Starting from 15 crystals that contain cobalt, candidates were calculated one by one with PBEsol in the unnamed plane-wave code to find one with a bulk modulus of 240.8 GPa, within 5.0 GPa.

Values of the formation energy were available from earlier calculations for all candidates. They are collected in the table below.

\begin{tabular}{lrr}
\hline
candidate & structure & formation energy (eV/atom) \\
\hline
Co4W & I4/m & 0.00 \\
Al4Co3Ni2Ru3 & P2/m & -0.32 \\
FeCoNi4Pt3 & Cm & -0.11 \\
Co2WMo & Cmmm & 0.00 \\
MnCoIrSi & F-43m & -0.43 \\
SrY2CoO5 & Immm & -2.79 \\
Al3CoNiRh & P4mm & -0.78 \\
Nb3Co2Cu & P4/mmm & -0.03 \\
FeCo2Ge & Heusler & -0.18 \\
Al2Co & I4/mmm & -0.43 \\
Ti3Al3Co2IrRu3 & Imm2 & -0.80 \\
TiAlCoCu & P4mm & -0.37 \\
Ti2Co3Pt3 & R-3m & -0.58 \\
MnCoOsSi & F-43m & -0.29 \\
LiScCo4Se8 & F-43m & -0.56 \\
\hline
\end{tabular}

Among crystals that contain cobalt, a higher formation energy mostly went with a higher bulk modulus in earlier results, and the search made use of this.

The first candidate was FeCo2Ge, with a bulk modulus of 208.2 GPa. Since the value was too low, Co2WMo was calculated next, as its formation energy of 0.00 eV/atom was higher. The result was 295.1 GPa. A straight line through the last two results put the target at a formation energy of about -0.11 eV/atom. Of the crystals left, FeCoNi4Pt3 came nearest (-0.11 eV/atom), and it gave 241.1 GPa. This was the crystal that had been looked for, and the search ended after three runs.